Which of 14 crystals that contain silicon reaches an elastic constant C12 of 159 GPa, within 5 GPa? We compute candidates one by one using PET-OMat-S+D3(BJ) in UPET 0.3.1.

Earlier calculations supply the formation energy of the candidates. They appear in the following table.

| candidate | structure | formation energy (eV/atom) |
|---|---|---|
| TiSi8SnC10 | R3m | -0.097 |
| Ti3Si3N8 | P-6 | -1.229 |
| Si3GeC4 | P3m1 | -0.137 |
| Si3PbC4 | P3m1 | 0.334 |
| Cu2SiPbSe4 | I-4 | -0.195 |
| MgSiN2 | P3m1 | -1.005 |
| CdSiN2 | R3m | -0.237 |
| Si3Ge3N8 | R3 | -0.671 |
| Zr3Si3N8 | P-6 | -1.209 |
| Zr3Si3N8 | R-3m | -1.135 |
| Si6GeSn5 | P3m1 | 0.137 |
| Hf3Si3N8 | P-6 | -1.275 |
| Si3Ge3N8 | P-6 | -0.730 |
| TiSi5N8 | I-4 | -1.178 |

Among crystals that contain silicon, a higher formation energy mostly goes with a lower elastic constant C12, according to earlier results. The search uses this to pick candidates.

Starting candidate TiSi5N8. Result: 222 GPa. We need a lower value and turn to Si3Ge3N8 (P-6), with a higher formation energy of -0.730 eV/atom. It returns 157 GPa. This crystal is the one the search looks for, so it stops here.